The aim is to find the pressure that brings the lattice parameter b of Sn3Pb5Se8 (P2/m) to 5.96 Å, within a tolerance of 0.01 Å. The calculations are carried out with PBEsol in VASP 6.6.1. It should be recorded that runs were possible at 0, 1.5, 3 and 6 GPa and at no other settings.

At 1.5 GPa, the result was 6.01 Å.

The present result is too high, and because pressure usually shortens the lattice parameters, the appropriate side of the range is clear. The next run, at 3 GPa, returned 5.96 Å. The result agrees with the target of 5.96 Å within the tolerance, so no further runs are needed. The search took two runs.